Which of 12 crystals that contain palladium has a longitudinal speed of sound of 4.15 km/s, within 0.05 km/s? The longitudinal speed of sound is calculated with LDA in the unnamed plane-wave code, one candidate at a time. For every candidate, the mean atomic mass is known in advance, as the table shows.

\begin{tabular}{lrr}
\hline
candidate & structure & mean atomic mass (u) \\
\hline
CePdSn & half-Heusler & 121.8 \\
LiPd7 & Fm-3m & 94.0 \\
NiCuPdSb & Pmmm & 87.6 \\
CoNiPd2Ge4 & Pm & 77.6 \\
Cr2Pd3Pt3 & Fmmm & 126.1 \\
InNiCuPd & Pmmm & 85.9 \\
PdPt3Te5Se3 & R3 & 130.5 \\
Pd2AsP3 & P1 & 63.4 \\
PdPt3Te8 & R-3 & 142.7 \\
PdAs2 & C2/c & 85.4 \\
Pd2As3P & P1 & 78.1 \\
Na2PdC2 & P-3m1 & 35.3 \\
\hline
\end{tabular}

Previous results for crystals that contain palladium point to a simple pattern. Where the mean atomic mass is higher, the longitudinal speed of sound is mostly lower, and the search follows that.

Candidate one is Pd2AsP3, and it gives 5.65 km/s.

Above target. Next is PdPt3Te8, chosen for its higher mean atomic mass (142.7 u), and it gives 3.91 km/s.

A straight line through the last two results puts the target at a mean atomic mass of about 131.8 u. Of the crystals left, PdPt3Te5Se3 comes nearest, at 130.5 u, and gives 4.01 km/s.

Joining the last two results with a straight line suggests a mean atomic mass near 113.4 u. Among those left, CePdSn is nearest with 121.8 u. It comes out at 4.17 km/s.

That matches 4.15 km/s closely enough, so this crystal is the one.